Target: a maximum zone-centre phonon frequency without LO shift of 577 cm⁻¹, within 30 cm⁻¹. Candidates: 12 crystals of three elements. Method: PET-OMAD-S in UPET 0.3.1, one candidate per run. Below, each candidate appears with its known mean atomic mass.

| candidate | structure | mean atomic mass (u) |
|---|---|---|
| Al4AsP3 | P3m1 | 34.47 |
| Li2AuCl3 | P-3m1 | 52.87 |
| TaNbRu6 | P4/mmm | 110.03 |
| Cs2PtC2 | P-3m1 | 96.98 |
| Si3Ge3N8 | Cc | 29.59 |
| Mg3Hg2O5 | Immm | 55.41 |
| CdSnP2 | R3m | 73.27 |
| ZrMo3N4 | P-3m1 | 54.39 |
| LiGaO2 | R-3m | 27.17 |
| Pd2SiGe | Pmc2_1 | 78.39 |
| CaAgGe | P-62m | 73.53 |
| Sn3TeSe2 | Immm | 106.95 |

For crystals of three elements, mean atomic mass and maximum zone-centre phonon frequency without LO shift mostly move in opposite directions in earlier results. A higher mean atomic mass therefore suggests a lower maximum zone-centre phonon frequency without LO shift.

A first calculation, for ZrMo3N4, gives 964 cm⁻¹.

Too high, so a crystal with a higher mean atomic mass is tried: CaAgGe, at 73.53 u, which gives 218 cm⁻¹.

A linear estimate from the last two results points to a mean atomic mass near 64.32 u. The closest remaining candidate is Mg3Hg2O5 (55.41 u). Its result is 569 cm⁻¹.

The tolerance is met. The search is complete after three runs.